At which biaxial strain in the (10-10) plane does the strain normal to the plane of CdSe (wurtzite) reach -2.117 %, within 0.200 %? This is answered with mBEEF calculations in VASP. The accessible settings are limited to -2, -1, +1 and +2 %, and no intermediate values can be run.

Starting at +1 %, the result is -1.016 %.
It is known that a crystal that is stretched in a plane usually gets thinner across it. With the current value too high, the search moves to +2 %, and the run returns -2.007 %.
This meets the target of -2.117 % within the tolerance, and no further runs are needed after two runs.